The question here is which of 14 crystals of space group Cm has a formation energy of -1.6529 eV/atom, within 0.0900 eV/atom. The formation energy is calculated one candidate at a time with PBEsol in VASP 6.6.1.

The following table shows the volume per atom of the candidates, which is known from earlier calculations.

```
candidate       volume per atom (Å³)
ScZr3Hf4Si4Ge4                17.510
Ga4N3F3                       11.068
Mg2Zn3O5                      11.853
TiCu4GeSe3S3                  19.304
SbAs3Te5Se                    27.416
W2GeSn3                       18.179
TaSi5Ge3C3                    14.983
Mg2Cd2SeS3                    24.540
Sc4Al3N7                      10.074
ZrHfMo2N4                     10.595
TaNb2VS10                     23.066
AlIn2BiAs2                    29.093
GaIn4Sb3P2                    29.433
Mg2ZrHf2TiO10                 12.710
```

Earlier results for crystals of space group Cm show that those with a larger volume per atom mostly also have a higher formation energy. This was used to guide the choice of candidates. For the first candidate, TaSi5Ge3C3, the calculated formation energy is 0.1945 eV/atom. The result lies above the target, so Sc4Al3N7 is tried next, as its volume per atom is smaller (10.074 Å³). It gives -1.6787 eV/atom. Since this lies within the tolerance, this crystal is the one being searched for.